### Finding the share of C replaced by N that gives HfC (rock salt) a chosen lattice parameter a

Here the task is to find the share of C replaced by N that brings the lattice parameter a of HfC (rock salt) to 4.605 Å, with a tolerance of 0.006 Å. The runs are done with PBEsol in VASP. The runs I have available cover 0, 25, 50, 75 and 100 % and nothing in between.

I begin at 100 %, which gives 4.490 Å. Since the first run sat at the edge of the range and fell short, I can only move in one direction. I take 50 % and obtain 4.548 Å. If the value changed linearly, the target would be reached at about 1 %. The closest available setting is 0 %. It gives 4.605 Å. That meets the target 4.605 Å within the tolerance, and I stop.